The aim is to find the thickness of a film with (10-10) faces for which AlAs (wurtzite) has an ionisation energy of 5.81 eV, with a tolerance of 0.01 eV. Each run is a calculation with LDA in VASP 6.6.1. Results can be looked up for the settings 3.4, 6.9, 10.3 and 13.8 Å, but not for any intermediate setting.

Starting at 10.3 Å, we obtain 5.53 eV.

This value is too low. With only one run we cannot tell in which direction to move, so we try 3.4 Å next and get 5.81 eV.

With this result the target of 5.81 eV is met, and the search ends.